The question here concerns In2TeS (R-3m): what pressure brings its volume per atom to 24.9 Å³, give or take 0.1 Å³? Calculations with PET-OMAD-S, carried out in UPET, provide the answer. Runs can be made at 0, 1, 2 and 4 GPa, but not at values in between or beyond these.

At 0 GPa, the initial run gives a value of 25.4 Å³. The result up to this point is too high. It is known that pressure lowers the volume per atom, so the setting has to be shifted accordingly, and with 2 GPa the calculation gives 24.5 Å³. Drawing a straight line through the two latest results, we expect the target near 1.1 GPa. We therefore run at 1 GPa, the closest setting available, and obtain 24.9 Å³. This lies within the tolerance of the target, so the search ends here.